### Finding a crystal with a given minimum direct gap among crystals that contain phosphorus

Using PySCF 2.15.1 with PW91, we calculate the minimum direct gap of 11 crystals that contain phosphorus one at a time, until one reaches 0.9 eV within 0.1 eV. Geometries were relaxed with PBEsol before the runs reported here. For guidance, the known mean atomic mass of every candidate is listed here.

<table>
<tr><th>candidate</th><th>structure</th><th>mean atomic mass (u)</th></tr>
<tr><td>InP</td><td>zinc blende</td><td>72.9</td></tr>
<tr><td>AlGa3P4</td><td>P3m1</td><td>45.0</td></tr>
<tr><td>YGaP2</td><td>P3m1</td><td>55.1</td></tr>
<tr><td>Al4SbAs2P</td><td>Pmm2</td><td>51.3</td></tr>
<tr><td>GaP</td><td>wurtzite</td><td>50.3</td></tr>
<tr><td>Al6Sb3As2P</td><td>Cm</td><td>59.0</td></tr>
<tr><td>AlGa3P4</td><td>Pmm2</td><td>45.0</td></tr>
<tr><td>AlP</td><td>zinc blende</td><td>29.0</td></tr>
<tr><td>AlGa3As2P2</td><td>P3m1</td><td>56.0</td></tr>
<tr><td>GaP</td><td>zinc blende</td><td>50.3</td></tr>
<tr><td>Al3AsP2</td><td>Imm2</td><td>36.3</td></tr>
</table>

Guiding the search is a trend seen earlier in crystals that contain phosphorus, whose members with a higher mean atomic mass mostly show a smaller minimum direct gap. Starting from Al6Sb3As2P, the calculated minimum direct gap is 0.5 eV. Below target, so we choose a lower mean atomic mass. Al4SbAs2P (51.3 u) gives 1.0 eV. With this result, the crystal that was looked for is found after two runs.